# Finding the biaxial strain in the (001) plane for a target mean nearest-neighbour distance in ZrHf2SiO8 (I-4m2)

The goal is a mean nearest-neighbour distance of 1.8523 Å for ZrHf2SiO8 (I-4m2), within 0.0009 Å. The setting varied is the biaxial strain in the (001) plane. Calculations use PET-OMat-S in UPET. Calculations are restricted to the settings -1.5, -0.75, 0, +0.75 and +1.5 %.

The first run is at +1.5 %. It gives 1.8610 Å.

The value so far is too high. Since stretching a crystal usually moves its atoms apart, the next setting is taken from the side this points to. That setting is +0.75 %. It gives 1.8565 Å.

A linear estimate from the last two runs puts the target near +0.05 %. The closest setting that can be used is 0 %. It gives 1.8522 Å.

The result matches the target of 1.8523 Å within the tolerance. No further runs are needed.